**The biaxial strain in the (100) plane at which FeSe2 (Pnnm) attains a given volume per atom**

The biaxial strain in the (100) plane is sought at which FeSe2 (Pnnm) has a volume per atom of 17.082 Å³, within 0.060 Å³, using calculations with PET-MAD-S 1.6 in UPET. No settings other than -2.4, -1.2, 0, +1.2 and +2.4 % were accessible to the calculations.

The search starts at 0 %, which gives 16.527 Å³. Since stretching a crystal usually gives it more volume and the present value is too low, +2.4 % is the natural next setting. It yields 17.100 Å³. This falls within the tolerance, which concludes the search. An interpolation between the runs places exactly 17.082 Å³ at about +2.32 %.